## Finding the biaxial strain in the (100) plane that gives SiGe7 (Pmm2) a target volume per atom

For SiGe7 (Pmm2), we look for the biaxial strain in the (100) plane that gives a volume per atom of 23.592 Å³ within 0.030 Å³, using CHGNet 0.3.0 calculations in the chgnet package. Runs are possible only at -1, 0, +1 and +2 %, and the search therefore stays within this set.

At 0 %, the first calculation yields 23.434 Å³.

So far the value is too low. We know that stretching a crystal usually gives it more volume. The next run therefore uses +2 % and returns 23.677 Å³.

A straight line through the last two runs reaches the target at about +1.3 %. The nearest available setting is +1 %, and it gives 23.521 Å³.

Neither +1 % nor +2 % gives a result within the tolerance, although the target of 23.592 Å³ lies between them and no setting exists in between. The closer of the two is +1 % with 23.521 Å³. Drawing a straight line between both results, we estimate +1.5 %.